From 10 crystals of four elements, a crystal is to be identified whose formation energy is −0.393 eV/atom, within 0.030 eV/atom. The formation energy is obtained one candidate at a time from PBEsol calculations in VASP 6.6.1. The table below lists the mean nearest-neighbour distance of each candidate, as obtained in earlier calculations.

```
candidate,mean nearest-neighbour distance (Å)
ZnCdSeS (Pmc2_1),2.42
GaInAg7Au (Pm),2.84
In6Sb3As2P (Pm),2.66
Al4CoNi2Ru (Pmmm),2.49
Al4Bi2SbAs (P-4m2),2.63
AlB3As2P2 (Cm),2.05
Al2Ga3InN6 (P31m),1.93
Ga2In6SbAs7 (Amm2),2.56
ZnCoRuSi (F-43m),2.48
Sc2Hf2CuAg3 (I4mm),2.85
```

Earlier results for crystals of four elements show that those with a larger mean nearest-neighbour distance mostly have a higher formation energy. This guides the choice of candidates. Starting with ZnCdSeS, the calculated formation energy is −0.641 eV/atom. As the value falls short of the target, the next candidate should have a larger mean nearest-neighbour distance. This is In6Sb3As2P, at 2.66 Å, which gives −0.107 eV/atom. The last two results, joined by a straight line, point to a mean nearest-neighbour distance of about 2.53 Å. The nearest candidate left is Ga2In6SbAs7 (2.56 Å), which gives −0.191 eV/atom. As the value exceeds the target, the next candidate should have a smaller mean nearest-neighbour distance. This is ZnCoRuSi, at 2.48 Å, which gives −0.387 eV/atom. The result matches the target of −0.393 eV/atom within the tolerance, so this crystal is the one looked for, found after four runs.